Our target is a mean nearest-neighbour distance of 2.37 Å, with a tolerance of 0.04 Å. The candidates are 15 crystals that contain lead. We compute their mean nearest-neighbour distances one by one with PBE+D3 in SIESTA 5.4.2.

For all candidates, the mean atomic mass is known in advance. The values are as follows.

```
candidate,mean atomic mass (u)
Rb2PbO3 (Cmcm),71.0
SnPbP2 (R3m),97.0
Hg6PbS7 (R3m),116.8
Cs2SnPbBr5Cl (Amm2),102.7
SnPbAs2 (R3m),118.9
Hg6PbTe7 (R3m),164.6
Pb2O3 (Cmcm),92.5
Zn3PbTe2Se2 (Cm),102.1
Cd2PbTe3 (P3m1),135.8
MgZn2PbTe4 (P-4m2),109.1
K2SnPbBr6 (P4/mmm),88.4
HgPbSe2 (P3m1),141.4
SnPbO3 (R3c),74.8
Hg6PbSe7 (R3m),140.3
SiSnPb2O6 (R-3),65.7
```

For crystals that contain lead, earlier results link the mean atomic mass to the mean nearest-neighbour distance. A higher mean atomic mass mostly comes with a larger mean nearest-neighbour distance. The search follows this trend.

We start with SiSnPb2O6. The calculation gives 2.02 Å.

The last result lies below the target. We pick SnPbP2, since its mean atomic mass of 97.0 u is higher. Its result is 2.60 Å.

We draw a straight line through the last two results. It reaches the target near a mean atomic mass of 84.6 u. The closest candidate left is K2SnPbBr6 (88.4 u), which gives 3.15 Å.

With K2SnPbBr6, the search took a step backwards. The mean atomic mass is evidently not the only influence. We keep searching. We are above the target. We therefore move to a lower mean atomic mass. The candidate Rb2PbO3 has 71.0 u and gives 2.36 Å.

The result agrees with the target 2.37 Å within the tolerance. The search ends with this crystal after four runs.